**GaB2AsN2 (P3m1) and its density: a scan of pressure**

Runs with PBEsol in Quantum ESPRESSO are used to determine the pressure at which GaB2AsN2 (P3m1) has a density of 5.33 g/cm³, within 0.01 g/cm³. The settings open to calculation are limited to 0, 2.5, 5, 7.5 and 10 GPa.

At 0 GPa, the first calculation gives 5.20 g/cm³.

At this stage the result is too low. It is known that pressure raises the density, so the search moved to 5 GPa, which gave 5.33 g/cm³.

This lies within the tolerance, so the search ends here.